## How the share of Te replaced by S controls the density of Cd3HgTe4 (Cm)

We want to know the share of Te replaced by S for which the density of Cd3HgTe4 (Cm) comes to 6.277 g/cm³ within 0.040 g/cm³. Calculations with Stillinger-Weber, carried out in LAMMPS, will tell us. Keep in mind that runs are available only at 0, 25, 50, 75 and 100 %, so the answer has to be one of these values.

We begin with a run at 75 %, which gives 5.865 g/cm³.

The result falls short of the target. To find out which way to move, we need a second run, at 25 %, and this one gives 6.285 g/cm³.

This is close enough to 6.277 g/cm³, so the answer is 25 %, where we obtain 6.285 g/cm³. The search took two runs.